At which biaxial strain in the (11-20) plane does the strain normal to the plane of GeSiC2 (R3m) come to 0.352 %, within 0.040 %? I settle this with PBEsol calculations in GPAW 26.7.0. I can run the calculations only at the following settings: -1, -0.5, +0.5 and +1 %.

I begin with a run at -0.5 % and obtain 0.182 %.

The last run left the value too low. Given that a crystal that is stretched in a plane usually gets thinner across it, the next setting should be -1 %. With it I get 0.376 %.

The result lies within the tolerance. I end the search after two runs.